### Tuning the volume per atom of YCl3 (P6_3/m) by pressure

The aim is to find the pressure at which YCl3 (P6_3/m) has a volume per atom of 22.465 Å³, to within 0.070 Å³. Calculations were carried out with PBEsol in VASP. Runs can be carried out at 0, 1, 2 and 3 GPa and at no other settings.

The first run, at 0 GPa, gives 23.001 Å³. The result up to this point is too high. Given that pressure lowers the volume per atom, the setting 1 GPa is taken next, and it gives 22.429 Å³.

This result is close enough to the target, within the stated tolerance, and the search ends at this point. An interpolation between the runs places the exact target of 22.465 Å³ near 0.94 GPa.